Target: a volume per atom of 30.9 Å³ within 0.8 Å³. Candidates: 13 crystals of space group I4_1/amd. Calculations: PBE, VASP 6.6.1, one at a time. The table gives the known mean atomic mass of each candidate.

| candidate | mean atomic mass (u) |
|---|---|
| BP2 | 24.3 |
| As2Se | 76.3 |
| Cl | 35.5 |
| AlFe | 41.4 |
| Bi2Te | 181.9 |
| Ag | 107.9 |
| Mg | 24.3 |
| Be2Si | 15.4 |
| Lu | 175.0 |
| Ru | 101.1 |
| Mo | 96.0 |
| Ti2Os | 95.3 |
| SnS3 | 53.7 |

The choice is guided by earlier results for crystals of space group I4_1/amd, in which those with a higher mean atomic mass mostly also have a larger volume per atom.

1. The first candidate is AlFe. Its volume per atom: 12.7 Å³.
2. Too low. Next candidate, higher in mean atomic mass: Lu (175.0 u), with 30.5 Å³.

This crystal is the one sought, and the search ends.